**Which of the crystals that contain aluminium has the mean nearest-neighbour distance I want?**

The aim is a crystal with a mean nearest-neighbour distance of 2.71 Å, within 0.04 Å, chosen from 15 crystals that contain aluminium. Candidates are calculated one by one with LDA in CP2K 2026.2.

What I have to start with is the mean atomic mass of each candidate, listed below.

| candidate | structure | mean atomic mass (u) |
|---|---|---|
| GaAlP2 | Pmn2_1 | 40 |
| Al2Co | P-3m1 | 38 |
| Al2InBP4 | R3m | 38 |
| ZnAl2Se4 | spinel | 62 |
| Al4Sb3As | Pm-3m | 69 |
| Y2AlBN4 | Pmm2 | 34 |
| Al2GaBN4 | Pm | 24 |
| AlGa2P3 | P-3m1 | 43 |
| AlGaIn2Sb4 | R3m | 102 |
| Al4Cu | I4/m | 34 |
| AlGa3InAsP4 | Cm | 55 |
| AlIn5N6 | P-6m2 | 57 |
| Al2GaInN4 | P3m1 | 37 |
| AlBSb2 | Amm2 | 70 |
| AlIn4Sb4As | R-3m | 105 |

For crystals that contain aluminium, I know from earlier results that the mean nearest-neighbour distance mostly rises with the mean atomic mass. Where I need a larger mean nearest-neighbour distance, I pick a candidate whose mean atomic mass is higher.

1. For Al2GaBN4, the first candidate, I find 1.72 Å.
2. The value falls short, so I look for a higher mean atomic mass and pick AlGaIn2Sb4, at 102 u. Its result is 2.68 Å.

That meets the target 2.71 Å within the tolerance, so the search ends with this crystal.